Selecting a crystal with a target mean nearest-neighbour distance from crystals of space group P4/nmm that contain oxygen

Among 13 crystals of space group P4/nmm that contain oxygen, the search is for a crystal with a mean nearest-neighbour distance of 1.6200 Å, within 0.0400 Å, and the candidates are taken one by one and calculated with WC using SIESTA 5.4.2.

The search can draw on the mean atomic mass, known for every candidate and set out in the table below.

| candidate | mean atomic mass (u) |
|---|---|
| LaFeAsO | 71.4 |
| SnSO | 55.6 |
| TaPO5 | 41.7 |
| PtSO | 81.0 |
| MoSO | 48.0 |
| LaIO | 93.9 |
| SrAgOF | 57.6 |
| RbNaO | 41.5 |
| ZrSO | 46.4 |
| WO3 | 58.0 |
| LaCuSO | 62.6 |
| NbPO5 | 29.1 |
| LaClO | 63.5 |

Earlier results for crystals of space group P4/nmm that contain oxygen show that those with a higher mean atomic mass mostly have a larger mean nearest-neighbour distance, and this trend guides the choice of candidates.

The search begins with MoSO, whose mean nearest-neighbour distance comes out as 2.2490 Å. Since this is too high, a crystal with a lower mean atomic mass is taken next: NbPO5, with a mean atomic mass of 29.1 u, which gives 1.6182 Å. With this result, the crystal in question is identified as the one that was sought, after two runs in total.